In this example we had 13 crystals of space group F-43m and wanted to find one with a formation energy of -0.7309 eV/atom, within 0.1000 eV/atom. We calculated the formation energy with SevenNet-0 in SevenNet 0.13.0, one candidate at a time. The mean nearest-neighbour distance of each candidate was already known from earlier calculations. We listed these values in the table below.

```
candidate   mean nearest-neighbour distance (Å)
InAgIr4O8                                  2.10
LiLuRhSb                                   2.85
Au4PbBi                                    3.03
MgAl4CdO8                                  1.96
ZrNbFe4                                    2.59
K2ZrZnO4                                   2.38
SrCdCuPd                                   3.03
ZnSO4                                      1.55
VMnAlCo                                    2.51
BaNaZrBiO6                                 2.28
LaTiAlSnO6                                 2.08
BaSrDySbO6                                 2.23
K2ZrZnSe4                                  2.95
```

Among crystals of space group F-43m, a larger mean nearest-neighbour distance had mostly gone together with a higher formation energy in earlier results. This pattern helped us decide which candidate to try. Our first calculation was for BaSrDySbO6, which gave -2.7082 eV/atom. The last value was too low, so we looked for a larger mean nearest-neighbour distance. With 3.03 Å, SrCdCuPd fit, and it gave -0.2356 eV/atom. A straight line through the last two results gave about 2.87 Å for the mean nearest-neighbour distance we needed. The closest candidate still available was LiLuRhSb, at 2.85 Å, and it gave -0.7925 eV/atom. The value lay within the tolerance, so this crystal was the one, and the search was complete after three runs.